**Selecting among crystals of four elements by maximum zone-centre phonon frequency without LO shift**

The question is which of 15 crystals of four elements has a maximum zone-centre phonon frequency without LO shift of 196.8 cm⁻¹, within 20.0 cm⁻¹. The maximum zone-centre phonon frequency without LO shift is calculated with r2SCAN in the unnamed plane-wave code, one candidate at a time.

The table below lists the mean nearest-neighbour distance of every candidate, taken from earlier calculations.

```
candidate,structure,mean nearest-neighbour distance (Å)
TaAl5CuW,P4/mmm,2.6670
CsRbPb2Br6,Pmn2_1,3.1034
TiVMoC2,R3m,2.0856
InBSbP,R3m,2.1995
Li2Al2SeS3,C2,2.3214
Ba2TaGaO6,P4/mmm,2.1413
Zr2TaC2N,P3m1,2.2574
MgGaInO4,R3m,1.9830
Al4CdAs4S,R3m,2.4331
Cs2AlAgCl6,Fm-3m,2.6482
GaAgSiSe4,I-4,2.3596
Mg2ZnHgO4,P4mm,2.0548
Ba2TaRuO6,Fm-3m,2.1748
AlCu2BS4,I-4,2.0731
Cu2AuPd6Sn3,Pmmm,2.7684
```

Earlier results for crystals of four elements show that those with a larger mean nearest-neighbour distance mostly have a lower maximum zone-centre phonon frequency without LO shift, and this guides the choice of candidates.

First, TiVMoC2 is calculated, giving a maximum zone-centre phonon frequency without LO shift of 683.1 cm⁻¹. The value is too high, which points to a larger mean nearest-neighbour distance. The next candidate, Cu2AuPd6Sn3 at 2.7684 Å, gives 195.4 cm⁻¹. With this result the crystal sought is found, and no further candidates are examined.